### Finding the biaxial strain in the (11-20) plane at which AgBiTeSe (R3m) reaches a given volume per atom

Consider AgBiTeSe (R3m). Calculations with PBEsol in GPAW are used to find the biaxial strain in the (11-20) plane at which its volume per atom equals 32.38 Å³, to within 0.07 Å³. Runs are available only at -2.4, -1.2, 0, +1.2 and +2.4 %, and no intermediate settings may be used.

We begin at 0 % and obtain 31.77 Å³. So far the value is too low. Since stretching a crystal usually gives it more volume, the next setting should lie on the side that corrects this, and we therefore try +1.2 %, which gives 32.11 Å³. A linear estimate from the last two points puts the target at roughly +2.2 %, so the next run is at +2.4 %, the nearest setting we can use. It yields 32.43 Å³. This is within the tolerance of the target, so the search ends here.